Using HISS in the unnamed code, we went through 12 crystals of space group R3m one candidate at a time, looking for one with a minimum direct gap of 2.1 eV, within 0.1 eV. The geometries used throughout were relaxed beforehand with r2SCAN, a different method from the one used for the properties.

We start from the mean atomic mass, known in advance for all candidates:

| candidate | mean atomic mass (u) |
|---|---|
| ZnS | 48.72 |
| Ga4BSb2As3 | 75.80 |
| V2Ru3Ge2 | 78.62 |
| Ga4In3P7 | 60.01 |
| Al3GaInSb5 | 87.43 |
| Al3InBAs5 | 58.12 |
| Al3GaInAs5 | 64.01 |
| Zn2CdHgTe4 | 119.27 |
| Ga7As6P | 69.18 |
| Al7As6P | 47.81 |
| CuSiAsS | 49.65 |
| Al3GaInP5 | 42.04 |

We are guided by earlier results for crystals of space group R3m, in which a higher mean atomic mass mostly came with a smaller minimum direct gap. For Ga4BSb2As3, the first candidate, we obtain 0.7 eV. To bring the result up, we pick a crystal with a lower mean atomic mass, namely Al7As6P (47.81 u), and obtain 3.3 eV. From a linear estimate based on the last two results, the target corresponds to a mean atomic mass near 60.73 u. The closest remaining candidate is Ga4In3P7 (60.01 u), which yields 2.0 eV. This meets the target of 2.1 eV within the tolerance, so the search ends with this crystal.